Using PET-MAD-S 1.6 in UPET 0.3.1, I searched for the pressure that gives CdCN2 (R-3m) a lattice parameter a of 3.260 Å, within 0.010 Å. Only the settings 0, 5, 10 and 20 GPa can be calculated here.

The first run, at 10 GPa, gives 3.387 Å. Because pressure usually shortens the lattice parameters and the current value is too high, the next setting to try is 20 GPa. It gives 3.260 Å. The target is met at 20 GPa, with 3.260 Å, after two runs.